Calculations with PBE in VASP 6.6.1 determine the share of Ti replaced by Hf at which Ti3NbO8 (C2/m) has a lattice parameter b of 5.989 Å, to within 0.020 Å. Runs are available only at 0, 33.3, 66.7 and 100 %.

At 66.7 % the result is 6.279 Å. Above target, direction not yet known. A second run at 0 % yields 5.986 Å. This meets the target. Result: 0 %, 5.986 Å, after two runs. Interpolating between the runs gives about 0.7 % for exactly 5.989 Å.